We look for the strain along [11-20] under uniaxial stress at which CoCu (WC type) has a density of 8.987 g/cm³. A deviation of up to 0.005 g/cm³ is accepted. Each run is a PET-OMat-S calculation with UPET. The list of possible settings is fixed: -1.6, -0.8, 0, +0.8 and +1.6 %. Runs at other settings are not possible.

We start at 0 %. The result is 8.962 g/cm³. So far the result is too low. From physics, stretching a crystal usually lowers its density. The next setting is chosen on the side this points to. −0.8 % gives 8.987 g/cm³. The result falls within the tolerance. The search is done, with two runs in total.